# Screening films that contain titanium for a target ionisation energy

The target is an ionisation energy of 6.451 eV ± 0.100 eV. Among 8 films that contain titanium, candidates are calculated one by one using LDA (GPAW 26.7.0). For each candidate, the band gap is available from earlier calculations and is given in the table below.

| candidate | crystal structure | film | band gap (eV) |
|---|---|---|---|
| Sr2TiSnO6(100) | I4/m | 5.5 Å | 3.1 |
| TiO2(001) | I4_1/amd | 11.8 Å | 1.4 |
| TiBrCl(101) | P4/nmm | 10.8 Å | 0.3 |
| TiSnO4(100) | I-4m2 | 7.6 Å | 2.8 |
| Ti2Ni2SiGe(100) | Pmn2_1 | 3.6 Å | 0.1 |
| HfTiO4(010) | Pc | 9.8 Å | 3.6 |
| Hf3TiO8(010) | Immm | 10.0 Å | 2.2 |
| SrTiO3(100) | I4/mcm | 8.2 Å | 2.5 |

Earlier results for films that contain titanium show that a larger band gap mostly accompanies a higher ionisation energy. This trend guides the choice of candidates. Initial candidate: TiBrCl(101), with 4.316 eV. The value falls short of the target. SrTiO3(100), whose band gap is larger at 2.5 eV, is calculated next. It gives 6.527 eV. This is the crystal that was sought, and the search ends.